## Looking among films with (110) faces for a given ionisation energy

To find a crystal with an ionisation energy of 7.7 eV, within 0.1 eV, among 10 films with (110) faces, we calculate the ionisation energy of the candidates one by one, with PBE in VASP. Before these calculations, the structures had been relaxed with a different method, r2SCAN. For each candidate the band gap is known from earlier calculations, and the values are as follows.

<table>
<tr><th>candidate</th><th>crystal structure</th><th>film</th><th>band gap (eV)</th></tr>
<tr><td>SnPbO3(110)</td><td>Cmcm</td><td>12.4 Å</td><td>1.77</td></tr>
<tr><td>K2O(110)</td><td>antifluorite</td><td>11.2 Å</td><td>1.07</td></tr>
<tr><td>LiCl(110)</td><td>rock salt</td><td>19.7 Å</td><td>5.17</td></tr>
<tr><td>GaCuS2(110)</td><td>I-42d</td><td>11.3 Å</td><td>1.39</td></tr>
<tr><td>Cs2NaInCl6(110)</td><td>Fm-3m</td><td>14.8 Å</td><td>2.90</td></tr>
<tr><td>ZrSiO4(110)</td><td>I4_1/amd</td><td>4.7 Å</td><td>3.90</td></tr>
<tr><td>CdGeAs2(110)</td><td>I-42d</td><td>8.4 Å</td><td>0.64</td></tr>
<tr><td>TiO2(110)</td><td>P4_2/mnm</td><td>16.2 Å</td><td>1.67</td></tr>
<tr><td>InN(110)</td><td>zinc blende</td><td>10.6 Å</td><td>0.41</td></tr>
<tr><td>Ba2CaMoO6(110)</td><td>Fm-3m</td><td>11.8 Å</td><td>2.09</td></tr>
</table>

For films with (110) faces, earlier results suggest that where the band gap is larger, the ionisation energy is mostly higher as well. That points us toward the next candidate. The search begins with Cs2NaInCl6(110), whose ionisation energy turns out to be 6.8 eV. We are below the target, so we move to a larger band gap and take ZrSiO4(110) (3.90 eV). The result is 7.7 eV. The search is complete after two runs, since this crystal meets the requirement.